Which of 11 crystals that contain platinum has a density of states near the Fermi level of 0.33 states/eV per atom, within 0.02 states/eV per atom? We compute the density of states near the Fermi level one candidate at a time with r2SCAN in VASP.

Below are the mean nearest-neighbour distances of the candidates, as found in earlier calculations.

| candidate | structure | mean nearest-neighbour distance (Å) |
|---|---|---|
| Pt2WMo | Pmm2 | 2.7366 |
| Fe3NiPdPt | P4mm | 2.5169 |
| PdPtW6 | P4/mmm | 2.7902 |
| PtGe2 | P6/mmm | 2.6925 |
| Pt2Mo | Immm | 2.7306 |
| PtGe | P-3m1 | 2.4040 |
| Ni3PtGe4 | P4/mmm | 2.5731 |
| Ag2Pt3 | C2/m | 2.7773 |
| AgPt3B | P6/mmm | 2.2662 |
| LaYPt4Si4 | Cmmm | 2.5836 |
| Hf3Pt4 | I4/mmm | 2.7274 |

Following earlier results for crystals that contain platinum, in which a larger mean nearest-neighbour distance mostly came with a higher density of states near the Fermi level, the choice is made accordingly.

The search begins with Pt2Mo, at 0.59 states/eV per atom. Above the target, hence Fe3NiPdPt next, whose mean nearest-neighbour distance of 2.5169 Å is smaller. Result: 0.95 states/eV per atom. The result for Fe3NiPdPt went against the expected trend, so factors besides the mean nearest-neighbour distance matter. The search goes on. Since the value is too high, we pick AgPt3B with its smaller mean nearest-neighbour distance (2.2662 Å) and obtain 0.32 states/eV per atom. That matches 0.33 states/eV per atom within tolerance, and this crystal is the one looked for, found after three runs.